Target electron affinity among films with (100) faces

Among 14 films with (100) faces, I search for an electron affinity of 3.551 eV within 0.090 eV, using rev-vdW-DF2 in CP2K 2026.2 for one candidate after another. I used structures that had been relaxed beforehand with PBEsol. For each candidate, the band gap is available from earlier calculations:

```
candidate	crystal structure	film	band gap (eV)
ZnCd2SeS2(100)	I-4m2	8.1 Å	1.5
CsCSN(100)	Pnma	11.9 Å	3.8
ZnSb2O6(100)	P4_2/mnm	9.4 Å	1.4
BaCaCu2O3(100)	–	13 Å, Ca at the surface	1.6
In5As4P(100)	I-4	19.1 Å	0.6
LiBiTeSe(100)	Pmn2_1	4.4 Å	1.3
BaAl2Te4(100)	I422	12.7 Å	1.8
PbBrF(100)	P4/nmm	4.1 Å	3.4
ZrHfO4(100)	Pmmn	3.6 Å	3.6
BaSrCu2O3(100)	–	13 Å, Sr at the surface	1.6
Cu2GeTe3(100)	Imm2	4.3 Å	0.5
Ba2Cu2O3(100)	–	13 Å, Ba at the surface	1.7
BaCu2S2(100)	I4/mmm	7.7 Å	0.4
Cd5TeSe2S2(100)	Imm2	8.6 Å	1.5
```

My choice was guided by earlier results for films with (100) faces. In these, a larger band gap mostly comes with a smaller electron affinity.

For ZrHfO4(100), the first candidate, I get 2.806 eV.

The result is too low. I move to a smaller band gap and try PbBrF(100) (3.4 eV), which gives 3.588 eV.

After two runs, PbBrF(100) reaches the target with 3.588 eV.